Calculations with revPBE+D3 in SIESTA are used to find at which biaxial strain in the (10-10) plane the density of Ga7As2P5 (R3m) equals 4.16 g/cm³, within 0.01 g/cm³. Calculations are available only at -1.5, 0, +1.5 and +3 %.

The search begins at 0 %, which gives 4.34 g/cm³.

So far the value is too high. It is known that stretching a crystal usually lowers its density, and this points to +1.5 % as the next setting. The calculation there gives 4.25 g/cm³.

A linear estimate from the two latest runs gives about +3.0 %. Running at +3 %, the closest available setting, yields 4.16 g/cm³.

This meets the target of 4.16 g/cm³ within the tolerance, which ends the search.